The search covered 11 crystals that contain platinum, and the aim was a maximum atomic spin moment of 2.01 μB, within 0.09 μB. The maximum atomic spin moment was obtained for each candidate in turn with PBE in VASP.

Previous calculations supplied the density of states near the Fermi level of all candidates, which are set out in the following table.

| candidate | structure | DOS within 0.2 eV of the Fermi level (states/eV per atom) |
|---|---|---|
| Ni3Pt5 | Cmm2 | 1.58 |
| Fe4PdPt3 | Cmmm | 0.66 |
| Fe2Co2Ni3Pt | P4mm | 0.70 |
| Fe3Pd2Pt | P4/mmm | 0.67 |
| Co3NiPt4 | Im-3m | 1.68 |
| MnCoPdPt | Pmmm | 1.12 |
| ScTaFe3Pt3 | P-4m2 | 0.61 |
| Sr2FePtO6 | P4/mmm | 0.48 |
| NiCuPt2 | P-6m2 | 1.38 |
| Co3PdPt2 | P3m1 | 1.01 |
| Ni2PdPt | Pmmm | 1.51 |

Among crystals that contain platinum, a higher density of states near the Fermi level had mostly gone with a smaller maximum atomic spin moment in earlier results. The choice of candidates followed this trend.

1. The search began with Fe4PdPt3, which gave 2.94 μB.
2. The result exceeded the target, and a candidate with a higher density of states near the Fermi level was chosen, MnCoPdPt at 1.12 states/eV per atom. This gave 3.54 μB.
3. With MnCoPdPt, the search moved away from the target, contrary to the rule of thumb. The density of states near the Fermi level clearly did not account for everything, and the search continued. As the value was above the target, Co3NiPt4 was calculated next, having a higher density of states near the Fermi level, 1.68 states/eV per atom. It gave 2.03 μB.

This result met the target of 2.01 μB within the tolerance, so the crystal sought had been identified after three runs.